I looked for a crystal among 12 crystals that contain lithium with a maximum zone-centre phonon frequency without LO shift of 957 cm⁻¹, within 60 cm⁻¹, calculating the maximum zone-centre phonon frequency without LO shift for one candidate at a time with PBE in VASP 6.6.1.

Each candidate's volume per atom was already available from earlier calculations. I list them here.

| candidate | volume per atom (Å³) |
|---|---|
| Li3In (Cu3Au type) | 18.931 |
| Li4AgCl5 (R-3m) | 18.113 |
| Li2TaNbO6 (Fm-3m) | 12.394 |
| NaLiCu2O4 (P-1) | 11.028 |
| LiIn2Ru (Heusler) | 17.340 |
| Li2O (antifluorite) | 8.250 |
| NaLiC2 (Imm2) | 15.515 |
| Li2Mg2Pb2O5 (P-3m1) | 12.205 |
| LiAlO2 (Cmmm) | 10.711 |
| Li2PdH4 (I4/mmm) | 9.466 |
| Li2MnSn (Heusler) | 16.606 |
| LiSbSe2 (Cm) | 24.535 |

Earlier results for crystals that contain lithium show that those with a larger volume per atom mostly have a lower maximum zone-centre phonon frequency without LO shift. I used this to guide the choice of the next candidate.

For the first candidate, LiSbSe2, the calculation gives 219 cm⁻¹.

The value is below the target. Moving to a smaller volume per atom, I calculated Li4AgCl5, whose volume per atom is 18.113 Å³, and found 377 cm⁻¹.

To raise the result, I turned to Li2TaNbO6, which has a smaller volume per atom of 12.394 Å³. Its result is 953 cm⁻¹.

That is within the tolerance of the target, and I stopped the search at this crystal.